**A search for formation energy among crystals that contain iron**

Which of 11 crystals that contain iron has a formation energy of -0.400 eV/atom, within 0.060 eV/atom? The formation energy is calculated with PBE in Quantum ESPRESSO, one candidate at a time.

The mean atomic mass of each candidate is already known and is listed below.

| candidate | structure | mean atomic mass (u) |
|---|---|---|
| FeSi | NiAs type | 42.0 |
| Ga2Fe3Co3Ir2 | P4mm | 86.8 |
| Cr3FeO6 | R3 | 30.8 |
| FePd2 | P-3m1 | 89.6 |
| FeAuIr6 | P4/mmm | 175.8 |
| Fe3NiPdPt | Amm2 | 88.0 |
| Zr2Fe2AsI | R3m | 82.7 |
| MnFeP2O6 | Cm | 26.9 |
| MnFe3B4 | Pm | 33.2 |
| Mn2Fe4CoNi | Pmmm | 56.4 |
| FeNi2 | I4/mmm | 57.7 |

Previous results for crystals that contain iron point to a simple pattern. Where the mean atomic mass is higher, the formation energy is mostly higher as well, and the search follows that.

1. Candidate one is Cr3FeO6, and it gives -1.730 eV/atom.
2. Below target. Next is FePd2, chosen for its higher mean atomic mass (89.6 u), and it gives -0.076 eV/atom.
3. The last two results, taken on a straight line, suggest a mean atomic mass of roughly 78.1 u. Nearest to that among the rest is Zr2Fe2AsI (82.7 u), giving -0.323 eV/atom.
4. Above target. Next is Mn2Fe4CoNi, chosen for its lower mean atomic mass (56.4 u), and it gives 0.043 eV/atom.
5. The value for Mn2Fe4CoNi drifted away from the target despite its mean atomic mass. So mean atomic mass is not all that matters, and the search carries on. Since the value is above the target, I choose MnFe3B4, whose mean atomic mass is lower at 33.2 u. Its result is -0.406 eV/atom.

This crystal meets the target, so the search is done.